Suppose we need a crystal with an electron affinity of 4.02 eV, within 0.05 eV, and we have 9 single layers to choose from. The electron affinity is calculated with HSE06 in VASP, one candidate at a time. The structures used here were not relaxed with the same method but had been relaxed beforehand with rVV10.

For each candidate we also know the band gap from previous calculations. These values are collected in the following table.

| candidate | band gap (eV) |
|---|---|
| BN | 5.65 |
| WTe2 | 1.49 |
| GeSnBi4Te8 | 1.06 |
| GeS | 2.45 |
| Bi4Se3S3 | 1.65 |
| BAs | 1.20 |
| Sb4Se3S3 | 1.38 |
| SnS | 2.16 |
| HfIn2Se3 | 1.02 |

Earlier results for single layers show that those with a larger band gap mostly have a smaller electron affinity, and we can use this to guide our choice. The first candidate is GeSnBi4Te8, and the calculation gives an electron affinity of 4.30 eV. To bring the value down toward the target, we pick a crystal with a larger band gap, namely WTe2 with 1.49 eV. It yields 3.52 eV. From a linear estimate based on the last two results, the target lies at a band gap of about 1.21 eV. Among those left, BAs is nearest (1.20 eV) and gives 4.03 eV. So this is the crystal we were looking for, with a result close enough to 4.02 eV. The search took three runs.